# Finding a target formation energy among crystals of space group I4/mcm

Question: which of 9 crystals of space group I4/mcm has a formation energy of -0.1295 eV/atom, within 0.0200 eV/atom? Formation energy was calculated one candidate at a time with LDA in the unnamed plane-wave code. The table lists the volume per atom for each candidate, from previous calculations.

\begin{tabular}{lr}
\hline
candidate & volume per atom (Å³) \\
\hline
Na2Au & 23.11 \\
Mo5Ge3 & 14.52 \\
EuTiO3 & 11.21 \\
Mo5Si3 & 13.81 \\
Li2Au & 16.69 \\
Cd2Au & 19.53 \\
Al3Mo5 & 14.74 \\
AuPb2 & 24.58 \\
Hf2Ir & 18.83 \\
\hline
\end{tabular}

For crystals of space group I4/mcm, previous results show a trend: larger volume per atom, mostly higher formation energy. The choice of candidates follows it.

1. The first run, for Hf2Ir, gives -0.6795 eV/atom.
2. Since the value is too low, a larger volume per atom is needed. Cd2Au, with 19.53 Å³, gives -0.1151 eV/atom.

That is close enough to -0.1295 eV/atom to be within the tolerance, so this crystal is the one sought.